The question is which of 13 crystals that contain cadmium has a minimum direct gap of 3.08 eV, within 0.10 eV. We calculate the minimum direct gap with B3LYP in VASP, one candidate at a time. The crystal structures were relaxed beforehand with PBEsol, a different method from the one used for these values. The following table lists the mean atomic mass of each candidate, known before the search.

| candidate | structure | mean atomic mass (u) |
|---|---|---|
| V2CdO6 | C2/m | 34 |
| CaCd2P2 | P-3m1 | 65 |
| CdTiO3 | R3c | 42 |
| In2CdS4 | spinel | 67 |
| Cd5Se2S3 | R3m | 82 |
| Cd5SeS4 | I-4m2 | 77 |
| Ga2CdS4 | spinel | 54 |
| ZnCdO2 | Pmc2_1 | 52 |
| CdSe | wurtzite | 96 |
| HfCdO3 | R3c | 68 |
| CdHg2Te2Se | P3m1 | 141 |
| Cd2HgTe2Se | I-4m2 | 127 |
| Cd6SeS5 | P3m1 | 76 |

A useful guide comes from earlier results for crystals that contain cadmium: where the mean atomic mass is higher, the minimum direct gap is mostly smaller.

The first candidate is Cd5SeS4, and its minimum direct gap comes out as 2.22 eV. The result is below the target, which points to a crystal with a lower mean atomic mass. Next is Ga2CdS4 (54 u), giving 3.07 eV. This is within the tolerance, so this crystal is the one sought.